Target: a mean nearest-neighbour distance of 2.5517 Å ± 0.0020 Å for Ti2VWSi4 (Pmm2), by adjusting the biaxial strain in the (001) plane. Calculations: PBE, GPAW 26.7.0. The calculations can be run at -2.25, -1.5, -0.75 and 0 % and at no other settings.

The first run, at 0 %, gives 2.5745 Å. Stretching a crystal usually moves its atoms apart. With the value so far too high, the search continues at −0.75 %, which yields 2.5626 Å. From a linear estimate the target lies at about −1.44 %. Running at the nearest setting, −1.5 %, yields 2.5512 Å. The result lies within the tolerance, and the search ends after three runs.